### Searching crystals of four elements for a given mean nearest-neighbour distance

Among 13 crystals of four elements, one is sought whose mean nearest-neighbour distance is 2.3993 Å, within 0.0200 Å. Each candidate is calculated in turn, using SOGGA in VASP 6.6.1. The candidates and their known values of mean atomic mass are shown below.

| candidate | mean atomic mass (u) |
|---|---|
| Li2HgPbTe4 (I-42m) | 116.5 |
| Mg2AlCuSe4 (I-42m) | 56.9 |
| ZnCdTeSe (Pmm2) | 96.1 |
| Zn2BeSeS2 (I-4m2) | 47.1 |
| TiMoCN (P4mm) | 42.5 |
| Zr6AlSnC2 (Fm-3m) | 71.7 |
| ZnIn2SnSb4 (Amm2) | 112.6 |
| In4SeC2S (I-4) | 74.3 |
| Zn3BeSeS3 (R3m) | 47.5 |
| CdGeAsP (I2_12_12_1) | 72.7 |
| In3AgAs2Se2 (P-4m2) | 95.0 |
| NaGa2AgTe4 (I-4) | 97.6 |
| Al4SeC2S (I-4) | 30.4 |

Among crystals of four elements, the mean atomic mass and the mean nearest-neighbour distance mostly rise together. So a higher mean atomic mass points to a larger mean nearest-neighbour distance. This guides the next choice.

Zn3BeSeS3 is the first candidate. Its mean nearest-neighbour distance is 2.2093 Å. This is too low. So the next candidate should have a higher mean atomic mass. It is CdGeAsP, with a mean atomic mass of 72.7 u. It gives 2.4121 Å. This crystal is the one sought. The search took two runs.